Matching a desired effective hole mass within a set of crystals that contain germanium

In this example we ask which of 13 crystals that contain germanium has an effective hole mass of 0.805 mₑ, within 0.100 mₑ. The effective hole mass is calculated for one candidate at a time, using r2SCAN in VASP 6.6.1. The following table gives the band gap for every candidate. These values were obtained in earlier calculations.

```
candidate   structure  band gap (eV)
Si11Ge           P3m1            0.6
K2Hg3Ge2S8         C2            1.8
Ge2SnS2O4          P1            2.2
Si9Ge             R3m            0.7
Si5GeSn2C2         Cm            0.4
Hf2SiGeO8       I-4m2            5.6
Si3Ge2           Imm2            0.6
BaGe6N8          Imm2            3.4
Si3Ge3N8         R-3m            3.1
MgZnSiGeN4         P1            3.5
Sr2HfGeO6       Fm-3m            5.3
HfGeO4          I-4m2            3.6
Cd2Ge2AsP3         C2            0.9
```

For crystals that contain germanium, earlier results suggest a simple rule: where the band gap is larger, the effective hole mass is mostly larger as well. We let this rule guide the search. We begin with Si3Ge2. Its effective hole mass comes out as 0.179 mₑ. Because this is too low, the next run is for K2Hg3Ge2S8, a crystal with a larger band gap (1.8 eV). It yields 0.903 mₑ. With this result we have found the crystal we were looking for, and no further candidates need to be examined.